**Adjusting the number of layers to set the minimum direct gap of GeO (P4/nmm)**

The target is a minimum direct gap of 3.384 eV for GeO (P4/nmm), with a tolerance of 0.070 eV. We vary the number of layers and calculate each setting with HSE06@PBE in GPAW. All structures used here were first relaxed with r2SCAN+rVV10. We can run the calculation at 1, 2, 3 and 5 layers, and at no other setting.

The first run, at 5 layers, gives 2.028 eV. Since the first run, at the very edge of the range, fell short of the target, the search could only move one way. The run at 3 layers followed and returned 2.120 eV. The result moved toward the target without reaching it. Going further, to 1 layer, gives 3.382 eV. That is close enough to the target of 3.384 eV, and the search stops after three runs.